Exercise: which of 8 sheets that contain indium has an effective electron mass of 0.065 mₑ, within 0.010 mₑ? The effective electron mass is calculated one candidate at a time with rVV10 in the unnamed plane-wave code. Values of minimum direct gap for the candidates, known from earlier calculations, are given in the table.

| candidate | form | minimum direct gap (eV) |
|---|---|---|
| InSbS | single layer | 1.6 |
| InGeTe3 | 2 layers | 0.5 |
| InS | single layer | 1.6 |
| GaInS2 | 4 layers | 0.6 |
| In2SiS3 | 2 layers | 1.9 |
| HfIn2Se3 | single layer | 0.6 |
| In2SeS | 4 layers | 0.5 |
| ScInTe3 | 2 layers | 0.6 |

For sheets that contain indium, earlier results indicate that the effective electron mass is mostly larger where the minimum direct gap is larger. The choice of candidates follows this trend.

For GaInS2, the first candidate, the calculation gives 0.212 mₑ. This result is too high. A crystal with a smaller minimum direct gap is tried next. That is InGeTe3, with a minimum direct gap of 0.5 eV. It gives 0.071 mₑ. The result meets the target of 0.065 mₑ, so this is the crystal that was looked for.